For BN (P6_3/mmc), we search for the isotropic strain that brings the volume per atom to 8.35 Å³, within 0.04 Å³. Each run uses PBEsol in the unnamed plane-wave code. The available runs use -3, -2.4, -1.8, -1.2, -0.6 and 0 %, and nothing lies in between.

Starting at 0 %, we find 8.68 Å³.

The current result is too high. Since a stretched lattice has more volume per atom, the next run moves to -1.8 %, which gives 8.22 Å³.

Drawing a straight line through the last two results, we expect the target at about -1.29 %. The closest setting we can use is -1.2 %, which yields 8.37 Å³.

The search ends here, since the result matches 8.35 Å³ within the tolerance.